# Tuning the biaxial strain in the (001) plane to reach a chosen band gap in Si3GeO8 (C2)

The goal is a band gap of 5.64 eV for Si3GeO8 (C2), within 0.01 eV. We look for the biaxial strain in the (001) plane that gives it. The runs use LAK in VASP. Before these calculations, the crystal structures had been relaxed. The method for that was LDA. There are runs at -0.8, 0, +0.8 and +1.6 %. Those are the only settings we can use.

Start with −0.8 %. The value comes out at 5.67 eV.

With the extreme setting yielding an excessive value in the first run, the remaining candidates all lie on a single side. The subsequent calculation at 0 % returns 5.64 eV.

This is close enough to 5.64 eV. We are done, after two runs.